This search finds the biaxial strain in the (0001) plane for which the electronic permittivity of Li3Sb (P6_3/mmc) equals 8.42 within 0.01. Calculations: PBEsol, VASP 6.6.1. The search is limited to 0, +1.2, +2.4 and +3.6 %. Runs at other settings are not possible.

A first calculation at 0 % returns 8.32.

After a first run at the end of the range that came out too low, only one direction is left. +2.4 % gives 8.37.

The change was in the right direction but too small. A run further on, at +3.6 %, gives 8.42.

The run at +3.6 % gives 8.42, which meets the target of 8.42. In all, three runs were needed.